# A target maximum zone-centre phonon frequency without LO shift among crystals of two elements

Which of 11 crystals of two elements has a maximum zone-centre phonon frequency without LO shift of 530.0 cm⁻¹, within 10.0 cm⁻¹? We calculate the maximum zone-centre phonon frequency without LO shift candidate by candidate with optB86b-vdW in VASP 6.6.1.

The table below lists the volume per atom of each candidate from earlier calculations.

| candidate | structure | volume per atom (Å³) |
|---|---|---|
| NbC | rock salt | 11.178 |
| TiN | rock salt | 9.477 |
| ZnFe | CsCl type | 12.173 |
| Co2P | antifluorite | 11.261 |
| Pt2Si | antifluorite | 15.595 |
| ThSn3 | Cu3Au type | 26.425 |
| ZnCu | CsCl type | 12.738 |
| VC | rock salt | 8.884 |
| MoS2 | P6_3/mmc | 17.850 |
| HfSe2 | CdI2 type | 24.853 |
| LiIn | Fd-3m | 20.074 |

Among crystals of two elements, a larger volume per atom has mostly gone together with a lower maximum zone-centre phonon frequency without LO shift in earlier results, and the search makes use of this. Candidate one is LiIn, which yields 274.9 cm⁻¹. Too low. Next comes TiN, with a smaller volume per atom of 9.477 Å³. We obtain 526.9 cm⁻¹. This crystal matches the target of 530.0 cm⁻¹, and the search stops after two runs.